We search 11 crystals of space group P1 for a band gap of 2.973 eV, within 0.100 eV, with one PBE calculation in VASP per candidate.

From earlier calculations, the candidates have the following volumes per atom.

```
candidate      volume per atom (Å³)
Al5SbAsP3                    22.979
Pd4BiAs2PBr4                 24.069
Mg3ZnGe2Sn2N8                13.079
AlGaIn2Sb4                   33.209
Zn2CdSnO4                    14.848
GaIn3Se3S3                   23.816
AlGa3Sb2As2                  26.882
Cs4NaLi3Si2O8                17.518
ZrSi2SnO8                    19.123
Al5Sb2AsP2                   24.748
In4AsPO10                    13.555
```

Since earlier results for crystals of space group P1 show that a larger volume per atom mostly goes with a smaller band gap, the choice follows this trend. We start with AlGaIn2Sb4, whose band gap comes out as 0.000 eV. A smaller volume per atom should raise the result, so ZrSi2SnO8 (19.123 Å³) is calculated next, giving 3.319 eV. A straight line through the last two results puts the target at a volume per atom of about 20.591 Å³. Of those left, Al5SbAsP3 (22.979 Å³) comes nearest and gives 1.374 eV. The search ended with no match. The guiding rule and the results so far place the volume per atom of the wanted crystal between 19.123 Å³ and 22.979 Å³. No untried candidate lies in this interval. Closest result: ZrSi2SnO8, with 3.319 eV.